This search runs through 11 crystals of space group P3m1 that contain oxygen, one calculation at a time, until one has a band gap of 4.6 eV, within 0.2 eV. All calculations use PBEsol in CP2K. The crystal structures used here had been relaxed beforehand with a different method, r2SCAN.

We already know the mean atomic mass of all candidates. The table lists it.

```
candidate   mean atomic mass (u)
ZrSi3O8                       25
TiSi3O8                       22
HfSi3O8                       33
LaTiO3                        47
K3NaTeSeO8                    34
ZrHfSiO6                      44
LaYO3                         55
ZrHfSnO6                      54
ZnCdO2                        52
Si3SnO8                       28
ZrHfTiO6                      46
```

Earlier results for crystals of space group P3m1 that contain oxygen show that those with a higher mean atomic mass mostly have a smaller band gap. This trend guides the choice among the candidates.

The calculation for ZrHfSnO6, the first candidate, gives 2.7 eV. Too low, so we move to a lower mean atomic mass. The choice is ZrHfSiO6, whose mean atomic mass is 44 u, and its result is 2.4 eV. With ZrHfSiO6, the value went the wrong way despite the rule of thumb. Clearly the mean atomic mass is not the only factor, and the search continues. Since the value falls short, the search moves to ZrSi3O8, whose mean atomic mass of 25 u is lower. It gives 4.6 eV. The search stops at ZrSi3O8, whose result of 4.6 eV meets the target, after three runs.